The target is a lattice parameter c of 4.3572 Å for BeO (wurtzite), with a tolerance of 0.0040 Å. The setting varied is the pressure. Each run uses PBEsol in Quantum ESPRESSO 7.5. Calculations are available only at 0, 3, 6 and 12 GPa.

The first run is at 0 GPa. It gives 4.3757 Å. A result that is too high calls for a change of setting. The change is chosen because pressure usually shortens the lattice parameters. 6 GPa is taken next. It yields 4.3380 Å. A linear estimate gives about 2.9 GPa. The run is made at 3 GPa, as close as the settings allow. The result is 4.3563 Å. The tolerance is met. The search took three runs in total.